For Na2ZnSiO4 (Pc), the question is what biaxial strain in the (001) plane gives a minimum direct gap of 6.62 eV, within 0.01 eV. Runs at different settings were calculated in GPAW with GLLB-SC. Before these calculations, the crystal structures were relaxed with r2SCAN, which is another method. Only a fixed set of settings is available for the runs, namely -2.4, -1.2, 0, +1.2 and +2.4 %.

A first run is made at 0 %, and it gives 6.78 eV. Because the result is too high and the direction is not yet known, a second run is made at -1.2 %. This gives 6.84 eV. From the last two runs, a straight line would reach the target near +3.2 %. Since the nearest available setting is +2.4 %, the next run uses it and gives 6.62 eV. This meets the target of 6.62 eV within the tolerance, and the search ends.